Calculations with SevenNet-l3i5+D3(BJ), performed in SevenNet 0.13.0, are used to locate the pressure at which InCuBr4 (C2/m) has a lattice parameter a of 12.234 Å, within 0.030 Å. Calculations are available only at the following settings: 0, 0.5, 1, 1.5 and 2 GPa.

An initial run is made at 0 GPa, and it gives 12.747 Å. It is well established that pressure usually shortens the lattice parameters. As the current result was too high, the setting 0.5 GPa was the sensible next choice, and it returned 12.568 Å. On a linear estimate from the last two runs, the target lies near 1.43 GPa. The nearest setting on offer is 1.5 GPa, with a result of 12.313 Å. A straight line through the last two runs reaches the target at about 1.81 GPa. The nearest available setting is 2 GPa, which gives 12.218 Å. With this result inside the tolerance, the search is complete after four runs.

For reference, all of the runs discussed so far are collected in the following table, in the sequence in which they were made.

| pressure (GPa) | a (Å) |
|---|---|
| 0 | 12.747 |
| 0.5 | 12.568 |
| 1.5 | 12.313 |
| 2 | 12.218 |